## Volume per atom of CuPt (R-3m) as a function of biaxial strain in the (0001) plane

Calculations with PET-MAD-S 1.6 in UPET were used to find the biaxial strain in the (0001) plane giving CuPt (R-3m) a volume per atom of 13.739 Å³, within 0.020 Å³. The set of settings was fixed in advance at 0, +1, +2 and +3 %, so runs could be made at these values only.

A first run at 0 % gave 13.603 Å³. The next setting, +1 %, was chosen on the side indicated by the fact that stretching a crystal usually gives it more volume, as the value so far was too low. It gave 13.753 Å³. This was within the tolerance, and the search ended after two runs.